We ask what pressure brings the minimum direct gap of SrMgSO (R3m) to 3.47 eV, allowing a deviation of 0.02 eV. The answer is sought through calculations with HSE06@PBE in GPAW. The crystal structures used here had been relaxed beforehand with PBE. Only the settings 0, 4, 8, 12 and 16 GPa are open to calculation, which means that the value in question has to be located within this fixed set.

The first run, at 0 GPa, gives 3.33 eV. The search began at an end of the available settings, where the result proved too low. With every remaining option on the opposite side, the natural next step was 4 GPa, and it produced 3.44 eV.

Since the last step moved towards the target without reaching it, the setting is carried on to 12 GPa, which yields 3.61 eV. Because the target lies between what 4 GPa and 12 GPa give, a run at the intermediate setting 8 GPa follows, with the result 3.53 eV. With 4 GPa and 8 GPa adjacent among the available settings and their results lying on opposite sides of 3.47 eV, no setting remains that could satisfy the tolerance. The nearest result, 3.44 eV, comes from 4 GPa. A linear estimate between the two suggests that the target would be met at about 5.3 GPa.